Question: at what pressure is the density of PtPb4 (P4/nbm) equal to 13.563 g/cm³, within 0.060 g/cm³? Method: PET-OMAD-S calculations with UPET 0.3.1. The choice is limited to 0, 1.5, 3, 4.5 and 6 GPa, the only settings at which runs can be made.

Start with 0 GPa: the result is 12.657 g/cm³.

The current value is too low. Since pressure raises the density, we choose 1.5 GPa, and the result is 13.050 g/cm³.

Draw a straight line through the last two results: it hits the target near 3.5 GPa. The nearest setting we can use is 3 GPa, and it gives 13.379 g/cm³.

A linear estimate from the last two runs points to about 3.8 GPa, so we run at 4.5 GPa, the closest setting, and get 13.668 g/cm³.

No setting hits the target. The neighbours 3 GPa and 4.5 GPa give results on either side of 13.563 g/cm³, but neither is within the tolerance. The closer one is 4.5 GPa, with 13.668 g/cm³. A straight line between the two reaches 13.563 g/cm³ at about 4.0 GPa.